We look for the shear strain between [100] and [001] at which K3Ta2NbO9 (P4/mmm) has a band gap of 1.49 eV, within 0.01 eV, and run PBEsol calculations in VASP to find it. A run is possible at 0, +2.25, +4.5 and +6.75 %, and at no setting in between or beyond.

The first run, at 0 %, gives 1.57 eV. A value that is too high at the outermost setting leaves only one direction open. The search therefore tries +2.25 % next and obtains 1.56 eV. We keep the direction and extend the step to +4.5 %, which returns 1.54 eV. The last step goes the right way but not far enough, so the next run moves on to +6.75 %. It gives 1.49 eV. The target, 1.49 eV, is reached within the tolerance, and the search stops.